To find out which pressure gives CdCuS2 (P-4m2) a volume per atom of 21.0 Å³, within 0.1 Å³, we carry out a series of MACE-MPA-0 calculations in MACE. Calculations are available only at the following settings: 0, 2, 4 and 6 GPa.

The search opens with a run at 0 GPa, which gives 21.7 Å³.

The value so far is too high. Since pressure lowers the volume per atom, the next setting to try is 4 GPa, which gives 20.4 Å³.

Drawing a straight line through the two most recent results, the target lies at roughly 2.2 GPa. At the nearest setting, 2 GPa, the result is 21.0 Å³.

This is close enough to 21.0 Å³ to end the search, which took three runs in total.

The following table gathers the runs described in this section, arranged in the order in which they were performed.

| pressure (GPa) | volume per atom (Å³) |
|---|---|
| 0 | 21.7 |
| 4 | 20.4 |
| 2 | 21.0 |